Finding the share of Ge replaced by C at which SiGe2Pb (P-4m2) attains a chosen density

I sought the share of Ge replaced by C at which the density of SiGe2Pb (P-4m2) reaches 6.12 g/cm³ within 0.09 g/cm³, using PBEsol calculations in VASP 6.6.1. Calculations can be carried out only at the following settings: 0, 25, 50, 75 and 100 %.

My first run used 25 % and gave a value of 6.49 g/cm³. With the result above the target and no direction yet known, I tried 50 % next, which gave 7.03 g/cm³.

A linear estimate from the last two runs places the target near 8 %. I therefore ran at 0 %, the closest setting available, and obtained 6.11 g/cm³. This is close enough to 6.12 g/cm³ to fall within the tolerance, so no further runs were needed.